In this search, the setting that changes is the strain along [010] under uniaxial stress, and the goal is a transverse strain of 0.28 % for BaSrHf2O6 (P4/mmm), within 0.05 %. All runs use PBE+D3(BJ)-ATM in the unnamed plane-wave code. It helps to keep in mind that the calculations cover just -2, -1, +1 and +2 %, and nothing beyond these settings.

A first calculation at -2 % yields 0.53 %.

It is known that a crystal that is stretched in one direction usually shrinks across it. Because the result obtained so far is too high, the next run uses -1 %, and it yields 0.26 %.

This is close enough to the target of 0.28 %, so the search stops after two runs.

Interpolated between the runs, the point of exactly 0.28 % lies near -1.07 %.